# A screen of aluminium-doped crystals that contain germanium by substitution energy

Among 13 aluminium-doped crystals that contain germanium, the question is which has a substitution energy of -0.5 eV, within 0.1 eV. To answer it, candidates are calculated in turn with PET-MAD-S 1.6 in UPET.

Values of the change in volume per atom for all candidates, known from earlier calculations, are given here.

| candidate | crystal structure | defect | change in volume (%) |
|---|---|---|---|
| SiGeO4 | Cmmm | Al-doped, cell of 48 atoms | 1.114 |
| WSiGe | I4mm | Al-doped, cell of 27 atoms | 0.434 |
| Si3GeO8 | Cmmm | Al-doped, cell of 24 atoms | 2.208 |
| Si3Ge2 | C2/m | Al-doped, cell of 30 atoms | 0.919 |
| SiGe2 | C2/m | Al-doped, +0.5% biaxial strain in the (001) plane, cell of 36 atoms | 0.208 |
| Si3Ge4Sn3 | Cm | Al-doped, cell of 30 atoms | 0.552 |
| ZnGeAsP | R3m | Al-doped, cell of 28 atoms | 0.707 |
| Li2GePbS4 | I-42m | Al-doped, cell of 32 atoms | 0.846 |
| SiGe7 | Amm2 | Al-doped, cell of 32 atoms | 0.170 |
| PdIrGe | P4/nmm | Al-doped, cell of 24 atoms | -0.251 |
| Si5Ge3 | R3m | Al-doped, cell of 32 atoms | 0.637 |
| Si4GeSn2C5 | Pm | Al-doped, cell of 24 atoms | -2.941 |
| Ge7SnC4 | Cm | Al-doped, cell of 36 atoms | -0.019 |

Within aluminium-doped crystals that contain germanium, the substitution energy has mostly been higher where the change in volume per atom is larger, according to earlier results. This rule, limited to aluminium-doped crystals that contain germanium, steers the choice of candidates. We begin with Al-doped Si3Ge2. Its substitution energy comes out as 0.3 eV. The value is too high. A smaller change in volume per atom should help, so Al-doped PdIrGe (-0.251 %) is next. Its result is -0.6 eV. That is within the tolerance of the target, and this crystal is the one we wanted.